Here the goal is a band gap of 1.351 eV, to within 0.100 eV, and the candidates are 11 crystals of space group Cc. Using LDA in VASP, we calculate them one at a time. These calculations start from structures that had already been relaxed with another method, PBE.

Here is the known mean atomic mass for each candidate:

| candidate | mean atomic mass (u) |
|---|---|
| SiGeN2O | 29 |
| ZrSiN2O | 33 |
| Ge2SnN4 | 46 |
| Ge2SiN4 | 33 |
| Ga2Se3 | 75 |
| SiGeCSO | 32 |
| Ge2CSO | 41 |
| Si2CSO | 23 |
| SiO2 | 20 |
| ZrTiN2O | 37 |
| SiGeO4 | 27 |

Earlier results for crystals of space group Cc offer a useful guide: those with a higher mean atomic mass mostly have a smaller band gap.

First up is ZrSiN2O, and its band gap is 3.241 eV. The value lies above the target. A crystal with a higher mean atomic mass should help, so Ge2SnN4 (46 u) is next, giving 0.611 eV. The last two results, joined by a straight line, reach the target at a mean atomic mass of about 42 u. Among the remaining crystals, Ge2CSO is nearest with 41 u, giving 1.393 eV. This is the crystal we were looking for.